## Finding the biaxial strain in the (100) plane at which Al8Te2Se3S3 (Cm) reaches a target minimum direct gap

I search for the biaxial strain in the (100) plane that brings the minimum direct gap of Al8Te2Se3S3 (Cm) to 2.36 eV ± 0.02 eV, calculating with PBE0@PBE in GPAW. I used structures that had already been relaxed with r2SCAN+D3(BJ). The settings I can compute are limited to -2.25, -1.5, -0.75 and 0 %.

Run one, at 0 %: 2.61 eV. My first run used the setting at one end of the range, and its result came out too high. That leaves only settings on one side, so I ran -1.5 % next, which gives 2.37 eV. This meets the target within the tolerance, which ends the search after two runs.